Among 12 crystals of space group Pmmm that contain oxygen, we want one with an effective hole mass of 1.859 mₑ, give or take 0.040 mₑ. The calculations use PBEsol in Quantum ESPRESSO 7.5 and treat one candidate per run.

The table below lists the minimum direct gap of every candidate, as known from earlier calculations.

\begin{tabular}{lr}
\hline
candidate & minimum direct gap (eV) \\
\hline
TiSiO4 & 1.252 \\
Zr2SiGeO8 & 1.402 \\
Si2SnPbO8 & 0.838 \\
Si3GeO8 & 3.914 \\
SrTiSnPbO6 & 2.736 \\
BaSrTiSnO6 & 2.946 \\
BaSrZrTiO6 & 2.403 \\
BaSrHfTiO6 & 2.488 \\
Sr4ZrTi3O12 & 2.138 \\
SrCaTiSnO6 & 3.071 \\
Ti2SiSnO8 & 1.327 \\
TiSi2SnO8 & 1.440 \\
\hline
\end{tabular}

To choose the next candidate, the workflow relies on earlier results for crystals of space group Pmmm that contain oxygen: in these, a larger minimum direct gap mostly comes with a smaller effective hole mass.

The first candidate is TiSi2SnO8, and its effective hole mass comes out as 1.663 mₑ.

Too low, so we choose a smaller minimum direct gap. The next candidate is TiSiO4 (1.252 eV), which gives 1.996 mₑ.

A straight line through the last two results puts the target at a minimum direct gap of about 1.329 eV. Of the candidates left, Ti2SiSnO8 comes nearest (1.327 eV), and it gives 1.879 mₑ.

This is the crystal the search was looking for.